**On the dependence of the volume per atom of CoCu2AuSn4 (P3m1) on pressure**

Calculations with PBE, run in VASP, are used to locate the pressure at which the volume per atom of CoCu2AuSn4 (P3m1) comes to 19.3 Å³, with a tolerance of 0.1 Å³. Calculations are available at 0, 1.5, 3 and 4.5 GPa and at no other settings.

The search opens with a run at 0 GPa, which gives 19.6 Å³. It is known that pressure lowers the volume per atom. Given a value that is too high, the search turns to 1.5 GPa, where the result is 19.3 Å³. This meets the target: at 1.5 GPa, the value is 19.3 Å³, after two runs in total.